Setting the density of AlGaAsN (P3m1) by biaxial strain in the (0001) plane

The question is at which biaxial strain in the (0001) plane the density of AlGaAsN (P3m1) reaches 4.615 g/cm³, within 0.010 g/cm³. I answered it with PBEsol calculations in the unnamed plane-wave code. The runs are limited to -1, 0, +1 and +2 %.

I started at 0 %. That gives 4.688 g/cm³.

The current value is too high. The relevant fact here is that stretching a crystal usually lowers its density. Following it, the next setting is +1 %. That run gives 4.620 g/cm³.

That is close enough to the target of 4.615 g/cm³, and I stopped there.